One candidate at a time, the formation energy of 11 crystals of space group Pmmm that contain ruthenium is calculated with PBEsol in VASP 6.6.1 until one comes to 0.16 eV/atom within 0.03 eV/atom.

Each candidate's mean atomic mass is known in advance:

| candidate | mean atomic mass (u) |
|---|---|
| LaYRu6Si4 | 79 |
| TiTaCoRu | 97 |
| Ni2RuMo | 79 |
| BaSrZrRuO6 | 51 |
| Al4NiCu2Ru | 49 |
| NiPtRu2 | 114 |
| NiRu3Si8 | 49 |
| CoPdPtRu | 115 |
| Co3Ni2Ru | 66 |
| Ti2TaRuSi4 | 61 |
| Co2NiRuSi8 | 42 |

Earlier results for crystals of space group Pmmm that contain ruthenium show that those with a higher mean atomic mass mostly have a higher formation energy, which guides the choice.

A first calculation, for Co3Ni2Ru, gives 0.09 eV/atom. The result falls short, so a higher mean atomic mass is tried: Ni2RuMo, at 79 u, gives 0.04 eV/atom. The result for Ni2RuMo moved away from the target, against the rule of thumb, so the mean atomic mass is not all that counts. The search continues. As the value is below the target, TiTaCoRu is chosen next for its higher mean atomic mass of 97 u. It yields -0.38 eV/atom. Against the rule of thumb, TiTaCoRu lands further from the target. The mean atomic mass alone does not decide the outcome, and the search goes on. As the value is below the target, CoPdPtRu is chosen next for its higher mean atomic mass of 115 u. It yields 0.16 eV/atom. The result is close enough to the target, and the search among crystals stops here.